# Finding the share of Se replaced by S that gives Zn2AlAgSe4 (I-42m) a chosen band gap

For Zn2AlAgSe4 (I-42m), we look for the share of Se replaced by S that brings the band gap to 3.3 eV, allowing a tolerance of 0.1 eV. Each run is a G0W0@r2SCAN calculation in VASP. We take the crystal structures as relaxed earlier with r2SCAN. Keep in mind that runs are possible at 0, 25, 50, 75 and 100 % and at no other settings.

The first run, at 25 %, gives 2.6 eV. The result falls short of the target, and we do not yet know which way to go. So we try 0 %, where the value is 2.4 eV.

The direction was wrong, so we go to the other side, to 75 %. There the value is 3.0 eV. We moved in the right direction but did not go far enough. The next run is at 100 %, further on, and gives 3.3 eV. This value is close enough to the target, so the search is finished.